Adjusting strain along [010] under uniaxial stress to reach a chosen volume per atom in Zr2CN (C2/m)

Task: find the strain along [010] under uniaxial stress at which the volume per atom of Zr2CN (C2/m) reached 12.576 Å³, within 0.009 Å³. Calculations were run with MACE-MPA-0 in MACE 0.3.16. Settings available for the runs: -2.4, -1.6, -0.8 and 0 %. Nothing in between could be run.

The first run, at 0 %, gave 12.694 Å³. So far the result was too high. It is known that stretching a crystal usually gives it more volume. On that basis −1.6 % was chosen next. It gave 12.575 Å³. This result was close enough to the target of 12.576 Å³, within the tolerance, and the search was finished.